Goal: find the biaxial strain in the (001) plane that brings the minimum direct gap of BaSrTi2O6 (I4mm) to 3.934 eV within 0.010 eV, using GLLB-SC calculations in GPAW. Before these calculations, all structures had been relaxed with r2SCAN. Only the following settings can be run: -2.4, -1.2, 0, +1.2 and +2.4 %.

The first run, at -1.2 %, gives 3.890 eV.

The value is below the target. With only one point I cannot tell which way to move, so I ran a second calculation at +1.2 %, which gives 3.788 eV.

A linear estimate from the last two points puts the target near -2.2 %. I ran the closest setting, -2.4 %, and got 3.938 eV.

That meets the target within tolerance. I ended the search after three runs.